Here we search among 15 films that contain indium for one with an electron affinity of 2.1 eV, within 0.1 eV. Each candidate is calculated in turn with HSE06 in the unnamed code. We took the crystal structures as relaxed beforehand with PBEsol. The table below gives the band gap for each candidate, as obtained in earlier calculations.

```
candidate	crystal structure	film	band gap (eV)
ScIn2Cu3O6(010)	C2/m	9.8 Å	1.781
AlInSbAs(11-20)	P3m1	6.5 Å	1.242
In5As3P2(110)	–	11 Å, P at the surface	1.312
Sc3GaIn2N6(010)	C2/m	9.6 Å	1.638
GaIn3AsN3(11-20)	P3m1	3.6 Å	2.241
In2CuAgS4(100)	I-4	11.2 Å	1.826
InAs(110)	–	11 Å, As at the surface	1.292
ScAl2InN4(11-20)	P3m1	5.0 Å	2.235
GaIn3N4(11-20)	R3m	8.6 Å	1.345
In5Sb2As3(110)	–	11 Å, Sb at the surface	0.992
In6PN5(10-10)	P31m	5.5 Å	1.475
AlGaInSb3(100)	Imm2	6.7 Å	0.432
Li2ScInO4(100)	I-4m2	8.5 Å	3.971
ScInN2(10-10)	R-3m	3.8 Å	1.240
Al2Ga3InSb6(10-10)	P31m	19.7 Å	1.208
```

Earlier results for films that contain indium show that those with a larger band gap mostly have a smaller electron affinity, and we use this to guide the choice.

Our first choice is ScInN2(10-10). Its electron affinity is 3.6 eV. Too high, so we move to a larger band gap and try Li2ScInO4(100) (3.971 eV). Its result is 2.1 eV. With this result inside the tolerance, the search has found its crystal after two runs.